Using r2SCAN in GPAW 26.7.0, the minimum direct gap of 11 crystals of space group Cm that contain oxygen is calculated one candidate at a time until one lies within 0.100 eV of 1.487 eV.

The following table gives each candidate with its formation energy, taken from earlier calculations.

```
candidate,formation energy (eV/atom)
ScNb2AlO8,-3.2082
BaZr2PbO6,-3.1501
CdSiO3,-1.9531
Hf3Ti3N4O6,-2.7509
LaLuY2O6,-3.7599
MgZn3O4,-1.9399
Hf2GeSnO8,-2.6739
Mg2Zn3O5,-2.1081
MgVAsO6,-2.1098
LaAl2Bi5O12,-2.0280
MgZn7O8,-1.7865
```

Earlier results for crystals of space group Cm that contain oxygen show that those with a higher formation energy mostly have a smaller minimum direct gap. This trend guides the choice of candidates. We start with LaLuY2O6, which gives 4.670 eV. The value is too high, so we turn to MgVAsO6, whose formation energy is higher at -2.1098 eV/atom. Its result is 2.569 eV. Being above the target, this calls for a higher formation energy. MgZn7O8, at -1.7865 eV/atom, gives 1.540 eV. With a result inside the tolerance, this is the crystal sought, found after three runs.